### Dependence of the electron affinity of SnO (P4/nmm) on number of layers

For SnO (P4/nmm), the number of layers is sought that gives an electron affinity of 2.75 eV to within 0.07 eV. Each setting is evaluated with LDA in CP2K. The calculations start from structures previously relaxed with r2SCAN+rVV10. Runs can be carried out at 1, 2, 3 and 4 layers, and at no other settings.

The search begins at 4 layers, where the result is 4.25 eV. Because the opening run at the extreme end of the range already produced a value above the target, the search could move in one direction only. At 3 layers the result was 4.13 eV. Since the last step did not go far enough, the setting is moved further in the same direction, to 2 layers, where the result is 3.83 eV. Further along in the same direction, at 1 layer, the calculation gives 2.78 eV, as the previous step was too short. With this value inside the tolerance, no further runs are needed.